The aim was to find which of 12 crystals that contain zinc had a mean nearest-neighbour distance of 2.43 Å, within 0.01 Å. The mean nearest-neighbour distance was calculated for one candidate at a time with PET-MAD-S 1.6 in UPET.

Each candidate's mean atomic mass, known beforehand, is given in the table below.

```
candidate           mean atomic mass (u)
Zn5HgTe4Se2 (P3m1)                   100
ZnAlAsSe (R3m)                        62
ZrZnN2 (P3m1)                         46
BaZn2AsP (P4mm)                       75
Zn3BeCd4Te8 (Pm)                     105
ZnCd2Se3 (I-4m2)                      88
ZnCdHg3Te4Se (Cm)                    137
Zn4CI4 (I4/mmm)                       87
ZnCdSe2 (Pmn2_1)                      84
ZnPd (CsCl type)                      86
Y6ZnGaC2 (Fm-3m)                      69
TiZn2Pd (Heusler)                     71
```

The choice was guided by earlier results for crystals that contain zinc, in which a higher mean atomic mass mostly went with a larger mean nearest-neighbour distance.

The first candidate was Zn3BeCd4Te8, with a mean nearest-neighbour distance of 2.65 Å. Since the value exceeded the target, BaZn2AsP, with its lower mean atomic mass of 75 u, was taken next, giving 2.62 Å. Too high, so the search moved to a lower mean atomic mass, choosing ZrZnN2 at 46 u. It gave 2.03 Å. Drawing a straight line through the last two results gave a mean atomic mass of about 66 u. Y6ZnGaC2, at 69 u, was closest among those left and gave 2.63 Å. A straight line through the last two results put the target at a mean atomic mass of about 61 u. Of the candidates left, ZnAlAsSe came nearest, at 62 u, and gave 2.43 Å. This was the crystal that was sought, and the search stopped after five runs.